Task: find the pressure at which CoCu2SiS4 (I-42m) has a volume per atom of 16.51 Å³, within 0.07 Å³. The runs use PBEsol in VASP. We can run the calculation at 0, 2.5, 5 and 10 GPa only.

First run: 0 GPa. Result: 16.89 Å³.

At this point the value is too high. The next setting follows from a known fact: pressure lowers the volume per atom. So we take 2.5 GPa. This gives 16.47 Å³.

This is within the tolerance. The search ends.

To hit 16.51 Å³ exactly, interpolation suggests a setting of about 2.26 GPa.